Question: at which pressure does the lattice parameter c of La2TiPbO6 (R-3) reach 14.14 Å, within 0.02 Å? Calculations with PBE in VASP are used to answer it. For this search, runs are limited to 0, 1.5, 3 and 4.5 GPa.

Starting point: 0 GPa, with a result of 14.19 Å.

The current value is too high. Since pressure usually shortens the lattice parameters, the next run moves to 1.5 GPa, which gives 14.07 Å.

Between 0 GPa and 1.5 GPa there is no further setting, and the target of 14.14 Å lies between their two results. Neither result is within the tolerance. The best available result is 14.19 Å for 0 GPa. A straight line through both results crosses 14.14 Å at about 0.6 GPa.